Which of 9 crystals that contain iodine has a formation energy of -1.5901 eV/atom, within 0.0700 eV/atom? Each candidate is calculated in turn. The calculations use PBEsol in Quantum ESPRESSO.

Earlier calculations supply the volume per atom. The table gives it for every candidate.

```
candidate,structure,volume per atom (Å³)
RbK5I6,C2/m,43.568
CsRbICl,P4mm,46.518
Hg2AsI,R3m,33.373
Cs2ZrI3Cl3,R3m,38.263
Pb2IN,R-3m,24.844
Ca2BiI,P3m1,38.856
MgAlSe2I,P2/m,26.999
Rb3LiI4,Pm-3m,44.386
Ag2I3,R-3c,30.373
```

Earlier results for crystals that contain iodine show a trend. Those with a larger volume per atom mostly have a lower formation energy. This guides the choice. The rule applies only to crystals that contain iodine. The first candidate is Ca2BiI. Its formation energy comes out at -1.2129 eV/atom. The result is too high. Next comes RbK5I6, with a larger volume per atom of 43.568 Å³. Its value is -1.6312 eV/atom. The match is found. The search ends here, after two runs.